Among 13 crystals that contain holmium, which one has a formation energy of -0.62 eV/atom? The tolerance is 0.10 eV/atom. Candidates are calculated one after another with PBE+U in VASP. The candidates and their volumes per atom, known from earlier calculations, are shown in the table below.

```
candidate     structure  volume per atom (Å³)
GdHoOs             Pnma                  24.4
BaHoVO4            Aem2                  14.2
Li3GdHo2Pb3        Imm2                  24.2
HoCrO3             Pnma                  11.3
EuHoFeGe2          C2/m                  21.9
Ho2Mn3Sb3O14       C2/m                  12.4
Eu2HoTaO6        P2_1/c                  14.3
Eu3Ho5MnGa3      P6_3mc                  27.5
HoCrTeO6          P-31c                  12.6
HoMnBO4          Pmc2_1                  12.2
Ho2MnNiO6        P2_1/c                  11.1
RbHoFeF6           Imma                  19.7
EuHoReB2           Pnma                  19.5
```

Among crystals that contain holmium, a larger volume per atom mostly goes with a higher formation energy. The search uses this rule to choose the next candidate.

First, Li3GdHo2Pb3 is calculated. The result is -0.46 eV/atom. The value is above the target. The next candidate needs a smaller volume per atom. EuHoFeGe2 has 21.9 Å³ and gives -0.55 eV/atom. This crystal fulfils the target of -0.62 eV/atom. The search is complete.